Which of the crystals of space group P3m1 has the minimum direct gap we need

The question for this entry: which of 13 crystals of space group P3m1 has a minimum direct gap of 3.2 eV, within 0.1 eV? We calculate the minimum direct gap with AM05 in VASP, one candidate at a time. The atomic positions and cell shapes used here were obtained earlier with PBE.

The candidates and their known mean atomic mass are listed in the table below.

| candidate | mean atomic mass (u) |
|---|---|
| ZrSiC2 | 35.83 |
| GaAlN2 | 31.18 |
| LiInTeSe | 82.08 |
| Cd6SeS5 | 76.14 |
| Zn5CdO6 | 44.61 |
| Zn6SeS5 | 52.63 |
| Zn3CdSe2S2 | 66.33 |
| Mg8SeS7 | 31.11 |
| ScGaN2 | 35.67 |
| ScAlN2 | 24.99 |
| TiSiC2 | 24.99 |
| ZrSi7C8 | 23.99 |
| Mg3Zn3Cd2O8 | 38.87 |

Earlier results tell us that for crystals of space group P3m1, the minimum direct gap is mostly smaller when the mean atomic mass is higher. That guides the choice here.

1. Our first calculation is for Mg3Zn3Cd2O8: 0.7 eV.
2. To bring the value up we choose a lower mean atomic mass: ScAlN2 has 24.99 u and gives 3.2 eV.

ScAlN2 meets the target with 3.2 eV, after two runs.